Aim of these runs: find the pressure at which the change in volume per atom of CdPbTeSe (R3m) comes to -3.67 % within 0.40 %. Method: PBE, program: VASP. I can only run the calculations at 2, 4, 6 and 8 GPa.

The first setting I try is 8 GPa. Result: -11.79 %.

Result of the first run too low, and that run used the extreme setting at its end of the range. So I can only move one way. 6 GPa gives -9.50 %.

Taking the last two points as a straight line puts the target at roughly 0.9 GPa, so I go to 2 GPa, the nearest setting. It gives -3.77 %.

That is inside the tolerance, and I need no further runs.

Table of all runs so far, in the order made:

```
pressure (GPa)	change in volume (%)
8	-11.79
6	-9.50
2	-3.77
```